### A search over share of As replaced by P for a chosen volume per atom of InAs (zinc blende)

Calculations with PET-MAD-S 1.6 in UPET 0.3.1 were used to determine at which share of As replaced by P the volume per atom of InAs (zinc blende) came to 25.770 Å³, within 0.100 Å³. Runs were possible at 0, 25, 50, 75 and 100 % and at no intermediate or further settings.

A first run was made at 75 % and gave 26.384 Å³. The value lay above the target, but one run did not indicate the direction of change. A second run at 25 % gave 27.723 Å³.

Drawing a straight line through the last two results placed the target near 98 %. The closest setting available was 100 %, and it gave 25.722 Å³. This was within the tolerance, and the search ended there.

The runs were recorded as follows, listed in the order of execution.

\begin{tabular}{lr}
\hline
share replaced (\%) & volume per atom (Å³) \\
\hline
75 & 26.384 \\
25 & 27.723 \\
100 & 25.722 \\
\hline
\end{tabular}